# Searching crystals that contain carbon for a crystal with a wanted density

This search covers 17 crystals that contain carbon and targets a density of 6.587 g/cm³ within 0.300 g/cm³. The density is calculated for each candidate in turn, with PET-OMAD-S in UPET. Each candidate's mean atomic mass is already available, as shown below.

| candidate | structure | mean atomic mass (u) |
|---|---|---|
| Nb2C | P-3m1 | 65.94 |
| Ti3SiC2 | P6_3/mmc | 32.62 |
| YMg2AsC | P4mm | 44.89 |
| AlAgB4C4 | P2/m | 22.61 |
| HfTaNb2C4 | I-4m2 | 74.16 |
| NbWSi2C4 | P3m1 | 47.62 |
| Ti2TaMoC4 | R3m | 52.58 |
| ScTiCN | R3m | 29.71 |
| Zr2VCN2 | I4mm | 45.57 |
| NbW2CN2 | P3m1 | 83.44 |
| SnC | rock salt | 65.36 |
| TiC | zinc blende | 29.94 |
| Hf3Si5Ge4C4 | Pm | 63.40 |
| GeSnPb3C3 | R3m | 106.12 |
| HfSn3C4 | P-43m | 72.83 |
| TaNb5C6 | P-6m2 | 59.80 |
| Si5GeC2 | I-42m | 29.63 |

Since earlier results for crystals that contain carbon mostly pair a higher mean atomic mass with a higher density, we choose candidates accordingly. The first candidate is Si5GeC2, with a density of 3.330 g/cm³. Since the value falls short, we try Ti2TaMoC4, whose mean atomic mass is higher at 52.58 u. It gives 8.547 g/cm³. By a linear estimate the target lies at a mean atomic mass of about 43.96 u. YMg2AsC (44.89 u) is the nearest candidate left and gives 4.112 g/cm³. Drawing a straight line through the latest two results gives a mean atomic mass of about 49.18 u. We calculate NbWSi2C4 (47.62 u) and obtain 6.700 g/cm³. This crystal fits the search, and no further candidates need to be checked.